The question is which shear strain between [100] and [010] brings the mean nearest-neighbour distance of HfTi2NbN4 (P2/m) to 2.156 Å, within 0.001 Å. It is answered with PBE in CP2K. The data set covers 0, +0.75, +1.5 and +2.25 % and no other settings.

First run: at +0.75 %, 2.159 Å. The result is above the target. A second run at 0 % shows the direction. It gives 2.162 Å. A straight line through the last two runs reaches the target at about +1.50 %. The nearest available setting is +1.5 %. It gives 2.156 Å. That is within the tolerance. In total the search took three runs.